The question here is at which strain along [0001] under uniaxial stress the volume per atom of Al3GaO6 (R3) reaches 8.984 Å³, within 0.010 Å³. We answer it with PBE calculations in VASP. You can choose from -3, -2, -1 and 0 %. Other settings cannot be run.

Our first setting is 0 %, which gives 9.076 Å³. The result so far is too high. Since stretching a crystal usually gives it more volume, the next run moves to -2 %, which gives 8.965 Å³. We now know the target falls between -2 % and 0 %. At -1 %, between the two, we get 9.020 Å³. This search finishes without a setting inside the tolerance. The target of 8.984 Å³ sits between the results of the neighbouring settings -2 % and -1 %. The better of the two is -2 %, giving 8.965 Å³, and a straight line between them meets the target at roughly -1.7 %.